Biaxial strain in the (001) plane needed to reach a target band gap in Ba3ZrSn2O9 (P4/mmm)

We look for the biaxial strain in the (001) plane at which the band gap of Ba3ZrSn2O9 (P4/mmm) equals 3.345 eV, allowing a tolerance of 0.020 eV. The answer comes from calculations with PBE0@PBE in GPAW 26.7.0. The crystal structures were relaxed beforehand with PBE, a different method from the one used for the values here. Keep in mind that runs exist only for -1.2, 0, +1.2 and +2.4 %, so the answer must be one of these settings.

At 0 %, the starting point, the result is 3.497 eV. Since the result is too high and a single run gives no direction, the next calculation is at -1.2 %. The result is 3.642 eV. From the last two runs, a linear estimate places the target at roughly +1.3 %. The next run is at +1.2 %, the closest available setting, and yields 3.354 eV. This is close enough to 3.345 eV to stop, after three runs in total.